Search among films that contain tellurium for a target ionisation energy

Candidates: 8 films that contain tellurium. Target: an ionisation energy of 5.425 eV, within 0.030 eV. Method r2SCAN+rVV10, code VASP, one candidate per run. Before these calculations, all structures were relaxed with PBEsol. From earlier calculations, the band gap values are as follows.

| candidate | crystal structure | film | band gap (eV) |
|---|---|---|---|
| Li2Ga2TeS3(11-20) | – | 8 Å, Te at the surface | 2.09 |
| SnPbTeS(11-20) | R3m | 8.6 Å | 1.02 |
| BaTe3(100) | P-42_1m | 15.8 Å | 1.09 |
| InTe(110) | C2/m | 8.3 Å | 0.63 |
| Hg2TeSe(110) | Pmc2_1 | 11.6 Å | 0.57 |
| BaPbTe2(110) | – | 10 Å, Pb at the surface | 0.99 |
| Be3Te2Se(110) | – | 12 Å, Se at the surface | 2.02 |
| GeTe(100) | – | 12 Å, Ge at the surface | 0.38 |

Trend from earlier results, limited to films that contain tellurium: larger band gap, mostly higher ionisation energy. Candidates are picked accordingly. Starting with Li2Ga2TeS3(11-20) gives an ionisation energy of 6.054 eV. To bring the value down, BaTe3(100) is taken next, with a smaller band gap of 1.09 eV. It gives 5.178 eV. Since the value is below the target, a candidate with a larger band gap follows: Be3Te2Se(110), at 2.02 eV. Result: 5.427 eV. This is the crystal that was looked for, after three runs.